### Which share of S replaced by Se gives ZnHgTeS (Cm) the desired lattice parameter b

We seek the share of S replaced by Se that brings the lattice parameter b of ZnHgTeS (Cm) to 4.214 Å. The tolerance is 0.006 Å. Calculations use PET-MAD-S 1.6 in UPET. Calculations are available only at 0, 25, 50, 75 and 100 %.

The first run, at 50 %, gives 4.245 Å. Too high so far. With one run, the way is unclear. We test 0 %, which gives 4.187 Å. A linear estimate from the last two runs gives about 23 %. We run at 25 %, the closest setting, and obtain 4.215 Å. This is within the tolerance of the target, so the search stops.

Below, the runs appear in the order in which they were carried out.

| share replaced (%) | b (Å) |
|---|---|
| 50 | 4.245 |
| 0 | 4.187 |
| 25 | 4.215 |